Here the goal is an ionisation energy of 5.00 eV, to within 0.03 eV, among 9 films that contain gallium. I did the calculations one by one with PBEsol in GPAW. I collected the mean nearest-neighbour distance of the candidates from earlier calculations in this table:

\begin{tabular}{lrrr}
\hline
candidate & crystal structure & film & mean nearest-neighbour distance (Å) \\
\hline
Al2Ga3Sb4As(010) & Cm & 8.6 Å & 2.57 \\
Ga2SbAs(11-20) & P3m1 & 8.3 Å & 2.49 \\
SrAl2GaAs(11-20) & P3m1 & 4.2 Å & 2.64 \\
Ga3AlAs4(11-20) & P3m1 & 8.0 Å & 2.44 \\
GaInSe2(100) & Pmn2\_1 & 6.0 Å & 2.46 \\
AlGaSe3(010) & Cm & 5.7 Å & 2.38 \\
GaAs(10-10) & wurtzite & 10.4 Å & 2.43 \\
Ga3In2As5(100) & C2 & 13.9 Å & 2.52 \\
Ga4InAs5(100) & I-4 & 9.1 Å & 2.52 \\
\hline
\end{tabular}

In earlier results for films that contain gallium, the ones with a larger mean nearest-neighbour distance mostly had a lower ionisation energy, which is what I used here. I began with Al2Ga3Sb4As(010). Its ionisation energy comes out at 4.78 eV. To bring the value up, Ga3In2As5(100) is chosen for its smaller mean nearest-neighbour distance (2.52 Å). Result: 4.73 eV. That result for Ga3In2As5(100) goes against the trend, so the mean nearest-neighbour distance alone doesn't decide it. I continued from this point. To bring the value up, GaInSe2(100) is chosen for its smaller mean nearest-neighbour distance (2.46 Å). Result: 5.42 eV. A linear estimate from the last two results gives a mean nearest-neighbour distance of roughly 2.50 Å, so I went with Ga2SbAs(11-20) (2.49 Å), the closest left, and got 4.97 eV. So this crystal is the answer, after four runs.